For Ni2AsP (P-6m2), the density of states near the Fermi level depends on biaxial strain in the (0001) plane. The aim is a value of 0.581 states/eV per atom, within 0.005 states/eV per atom. The calculations are done with PBEsol in GPAW 26.7.0. The settings at which a calculation may be performed are restricted to 0, +1, +2 and +3 %.

A first calculation at 0 % gives 0.496 states/eV per atom. The first value was too low. It came from a setting at the end of the range. Every other setting lies on the same side. We try +2 % and get 0.566 states/eV per atom.

The last step went the right way but not far enough. So the next run is further on, at +3 %. It gives 0.592 states/eV per atom. No setting meets the target of 0.581 states/eV per atom. The target lies between the results for +2 % and +3 %. These two settings are neighbours. Neither result is within the tolerance. The closest is +3 %, at 0.592 states/eV per atom. A straight line between the two results reaches 0.581 states/eV per atom at about +2.6 %.

The table shows each run in turn. The first row is the first run made.

| strain (%) | DOS within 0.2 eV of the Fermi level (states/eV per atom) |
|---|---|
| 0 | 0.496 |
| 2 | 0.566 |
| 3 | 0.592 |